Task: among 11 crystals of space group I4/mcm that contain oxygen, identify one whose effective electron mass is 0.8 mₑ to within 0.1 mₑ. The effective electron mass is obtained with PBEsol calculations in VASP, one crystal at a time.

The candidates and their band gaps, as found in earlier calculations, are given in the table.

```
candidate  band gap (eV)
MgZrO3               2.0
LaScO3               3.2
SrTaNO2              0.8
GaInO3               0.5
AlGaO3               0.5
MgHfO3               2.1
ScGaO3               2.5
PbZrO3               2.0
ZnSnO3               0.5
SrTiO3               1.9
SrHfO3               4.1
```

For crystals of space group I4/mcm that contain oxygen, earlier results show the effective electron mass is mostly larger where the band gap is larger. That points the way.

We begin with MgZrO3, which gives 0.3 mₑ. Too low, so LaScO3 is tried next, with its larger band gap of 3.2 eV. Result: 0.8 mₑ. We have found the crystal matching 0.8 mₑ, after two runs.